The question is which of 12 films with (11-20) faces has an electron affinity of 0.836 eV, within 0.100 eV. The electron affinity is calculated with HSE06@PBE in GPAW, one candidate at a time. The calculations used structures relaxed earlier with r2SCAN. The band gap of each candidate is known from earlier calculations. The values are listed below.

```json
[
  {"candidate": "MgZnO2(11-20)", "crystal structure": "P3m1", "film": "6.5 Å", "band gap (eV)": 4.00},
  {"candidate": "CdPbSeS(11-20)", "crystal structure": "R3m", "film": "6.1 Å", "band gap (eV)": 2.21},
  {"candidate": "SiGe(11-20)", "crystal structure": "wurtzite", "film": "7.8 Å, H-capped", "band gap (eV)": 2.33},
  {"candidate": "GeTe(11-20)", "crystal structure": "R3m", "film": "8.4 Å", "band gap (eV)": 1.05},
  {"candidate": "Sn3TeSe2(11-20)", "crystal structure": "P-3m1", "film": "8.7 Å", "band gap (eV)": 1.15},
  {"candidate": "InAlSb2(11-20)", "crystal structure": "R3m", "film": "4.5 Å", "band gap (eV)": 1.79},
  {"candidate": "Rb2PdC2(11-20)", "crystal structure": "P-3m1", "film": "10.7 Å", "band gap (eV)": 2.01},
  {"candidate": "CaBe2As2(11-20)", "crystal structure": "P-3m1", "film": "3.9 Å", "band gap (eV)": 2.78},
  {"candidate": "BaS(11-20)", "crystal structure": "NiAs type", "film": "6.6 Å", "band gap (eV)": 2.55},
  {"candidate": "MgGeN2(11-20)", "crystal structure": "R3m", "film": "9.6 Å", "band gap (eV)": 1.93},
  {"candidate": "AlBPN(11-20)", "crystal structure": "P3m1", "film": "7.9 Å", "band gap (eV)": 2.50},
  {"candidate": "CsClO3(11-20)", "crystal structure": "R3m", "film": "6.3 Å", "band gap (eV)": 6.53}
]
```

Guide for the search: earlier results for films with (11-20) faces. In these, the electron affinity is mostly smaller where the band gap is larger.

First, CaBe2As2(11-20) is tried. Its electron affinity is 2.064 eV. The value lies above the target. So the next candidate should have a larger band gap. MgZnO2(11-20) is chosen, at 4.00 eV. Its result is 3.218 eV. The rule of thumb fails for MgZnO2(11-20). Its result lies further from the target. Other factors besides the band gap matter. Since the value is too high, CsClO3(11-20) follows. Its band gap of 6.53 eV is larger. The calculation gives 0.816 eV. This is the crystal looked for. The search concludes.